**Finding the biaxial strain in the (100) plane that gives BaSn2PbO6 (Amm2) the wanted volume per atom**

At which biaxial strain in the (100) plane does the volume per atom of BaSn2PbO6 (Amm2) come to 14.25 Å³, within 0.04 Å³? We answer this with calculations using PET-OMat-S in UPET 0.3.1. Calculations were possible only at -4.5, -3, -1.5 and 0 %.

Starting with 0 %, we get 14.52 Å³. The value so far is too high. Since stretching a crystal usually gives it more volume, the next setting should lie on the side that corrects this, so we try -3 %, which gives 13.94 Å³.

A straight line through the last two runs reaches the target at about -1.4 %. The nearest available setting is -1.5 %, which gives 14.23 Å³. That is close enough to the target of 14.25 Å³, and the search stops after three runs.

The runs discussed so far are summarised below in the order in which they were performed.

```
strain (%)  volume per atom (Å³)
0                          14.52
-3                         13.94
-1.5                       14.23
```